Which of 10 films that contain tungsten has a density of states near the Fermi level of 0.46 states/eV per atom, within 0.01 states/eV per atom? We calculated the density of states near the Fermi level with PBEsol in the unnamed code, one candidate at a time. As a starting point, the table below lists the mean nearest-neighbour distance of each candidate as obtained in earlier calculations.

\begin{tabular}{lrrr}
\hline
candidate & crystal structure & film & mean nearest-neighbour distance (Å) \\
\hline
MnCo2WP2(100) & Pmn2\_1 & 3.5 Å & 2.300 \\
NbW8(100) & I4/mmm & 9.5 Å & 2.642 \\
TiW(010) & Cmmm & 6.8 Å & 2.674 \\
AlW2(001) & Fmmm & 19.6 Å & 2.660 \\
NbWO4(010) & Cmmm & 14.1 Å & 1.959 \\
TaWC(11-20) & P3m1 & 6.1 Å & 2.084 \\
WMo(010) & Imma & 8.9 Å & 2.652 \\
TiWC2(11-20) & – & 8 Å, Ti at the surface & 2.077 \\
WMo5(100) & P2/m & 10.8 Å & 2.574 \\
ZrWC2(11-20) & P-6m2 & 7.6 Å & 2.109 \\
\hline
\end{tabular}

Earlier results for films that contain tungsten show that those with a larger mean nearest-neighbour distance mostly have a higher density of states near the Fermi level. This trend was used to guide the choice among the candidates.

The calculation for WMo5(100), taken first, gives 0.62 states/eV per atom. As the result exceeds the target, we turned to a crystal with a smaller mean nearest-neighbour distance, namely MnCo2WP2(100) (2.300 Å), which yields 0.83 states/eV per atom. The value for MnCo2WP2(100) departs further from the target, against the expected trend, so the mean nearest-neighbour distance evidently does not determine the outcome alone. With the value above the target, the search moved to NbWO4(010), a crystal with a smaller mean nearest-neighbour distance (1.959 Å), which gives 0.46 states/eV per atom. The result lies within the tolerance, and this crystal is therefore the one sought.